The aim is to find the biaxial strain in the (0001) plane at which BAs (wurtzite) has a minimum direct gap of 2.500 eV, to within 0.040 eV. Each run uses PBE in FLEUR MaX-R8.1. The geometries come from an earlier relaxation with PBEsol. The accessible settings are limited to -2.4, -1.2, 0, +1.2 and +2.4 %.

A first calculation at +1.2 % yields 1.889 eV. A second point is needed, as the first is too low and says nothing about the trend. At +2.4 % the value is 1.609 eV. By a linear estimate from the two most recent runs, the target lies at about -1.4 %. At -1.2 %, the nearest available setting, the result is 2.474 eV. This is within the tolerance, and the search ends.